## What pressure brings TiRuO3 (R3c) to the wanted volume per atom

We look for the pressure that brings the volume per atom of TiRuO3 (R3c) to 9.973 Å³, allowing a deviation of 0.020 Å³. Each run uses r2SCAN in VASP 6.6.1. We are restricted to runs at 0, 2.5, 5 and 7.5 GPa.

The first run, at 0 GPa, gives 10.272 Å³. It is known that pressure lowers the volume per atom. Since the value so far is too high, this points the search toward 5 GPa, and that setting gives 10.064 Å³. The linear estimate from the last two runs is about 7.2 GPa. The closest setting we can use is 7.5 GPa, and there the result is 9.968 Å³. This is within the tolerance of the target, so the search ends here.